Which share of As replaced by P brings the Poisson's ratio of AlGa4SbAs4 (Cm) to 0.2735, give or take 0.0006? The answer comes from SevenNet-l3i5 calculations in SevenNet 0.13.0. The data set covers 25, 50, 75 and 100 % and no intermediate settings.

A first calculation at 75 % yields 0.2750. One run cannot show the direction, and this one came out too high. The next run, at 100 %, gives 0.2734. Since this lies within the tolerance of the target, no further runs are needed. Between the runs, an interpolation places exactly 0.2735 at about 98.4 %.